## Identification of a crystal with a prescribed band gap among films that contain chlorine

Among 12 films that contain chlorine, a crystal with a band gap of 1.23 eV within 0.20 eV is sought. The candidates are calculated one after another with PBEsol in GPAW.

Earlier calculations provide the mean nearest-neighbour distance for each candidate, as summarized below.

```
candidate          crystal structure    film  mean nearest-neighbour distance (Å)
CsCl(110)                  CsCl type  23.0 Å                                 3.50
Cs2GeCl6(111)                  Fm-3m   5.9 Å                                 2.58
Cu2AsCl(11-20)                  P3m1  10.0 Å                                 2.29
BaCl2(001)                      Pnma  14.0 Å                                 3.04
RbGeCl3(100)                  P2_1/m  16.4 Å                                 2.52
CuCl(11-20)                 wurtzite   9.3 Å                                 2.25
Na2BrCl(110)                  P4/mmm   8.7 Å                                 2.83
Cs2HfCl6(111)                  Fm-3m  17.8 Å                                 2.70
Tl2BrCl(11-20)                  R-3m   6.8 Å                                 3.11
AgCl(001)                  rock salt  13.6 Å                                 2.70
Rb2LiRhCl6(10-10)              P-3m1  17.9 Å                                 2.56
RbK2Cl3(010)                    Immm   9.5 Å                                 3.13
```

For films that contain chlorine, it is known from earlier results that the band gap is mostly larger where the mean nearest-neighbour distance is larger. This relation served as a guide in the search.

1. A value of 5.09 eV is found for the first candidate, BaCl2(001).
2. To lower the result, a crystal with a smaller mean nearest-neighbour distance is selected: CuCl(11-20) (2.25 Å). Its calculation yields 1.28 eV.

The target of 1.23 eV is reached within the tolerance, and the search was completed after two runs with this crystal.